Matching a target change in volume per atom among point defects in crystals that contain selenium

Calculations with PBEsol in VASP 6.6.1 were made for one candidate after another, to find among 13 point defects in crystals that contain selenium one with a change in volume per atom of -1.41 % within 0.10 %. The distance to the site's neighbours of each candidate was known from earlier calculations and is listed in the table below.

| candidate | crystal structure | defect | mean distance to neighbours (Å) |
|---|---|---|---|
| Cd4TeSe2S | P3m1 | In-doped, cell of 32 atoms | 2.64 |
| HgCdSe2 | Pmn2_1 | 25% Bi | 2.88 |
| Mg3TeSeS | Imm2 | Cl-doped, cell of 30 atoms | 2.68 |
| ZnCd5Se6 | R3 | Al-doped, cell of 24 atoms | 2.45 |
| MgCd5Te3Se3 | P3m1 | S-doped, cell of 36 atoms | 2.53 |
| Zn6Be2TeSeS6 | Pm | P-doped, cell of 32 atoms | 2.26 |
| MgHgSe2 | P6_3mc | Br-doped, cell of 32 atoms | 2.94 |
| MgCd5TeSe5 | Cm | Sb-doped, cell of 36 atoms | 2.85 |
| NaInSe2 | R-3m | 14.3% Ti | 2.62 |
| Mg6TeSe3S2 | P3m1 | P-doped, cell of 36 atoms | 2.51 |
| Cd3HgSeS3 | R3m | Al-doped, cell of 32 atoms | 2.35 |
| Mg3Te2Se | Imm2 | Li-doped, cell of 30 atoms | 2.67 |
| In4SeS3 | Pm | I-doped, cell of 32 atoms | 3.03 |

The choice of candidates followed earlier results for point defects in crystals that contain selenium, in which a larger distance to the site's neighbours mostly came with a larger change in volume per atom.

The search started with Li-doped Mg3Te2Se, for which the result was -0.98 %.

The value lay above the target. NaInSe2 with 14.3% Ti, with a smaller distance to the site's neighbours of 2.62 Å, was calculated next and gave -1.37 %.

The result matched the target of -1.41 % within the tolerance, so this crystal was the one sought.